Question: what biaxial strain in the (100) plane gives Al4GaSb5 (Cm) a strain normal to the plane of 0.79 %, within 0.20 %? Runs at several settings with PBE in VASP answer it. Only the following settings can be run: -2.4, -1.2, +1.2 and +2.4 %.

We start at +2.4 % and obtain −1.42 %. Current value: too low. Because a crystal that is stretched in a plane usually gets thinner across it, the search moves toward −1.2 %. Result: 0.77 %. The result falls within the tolerance. No further runs are needed.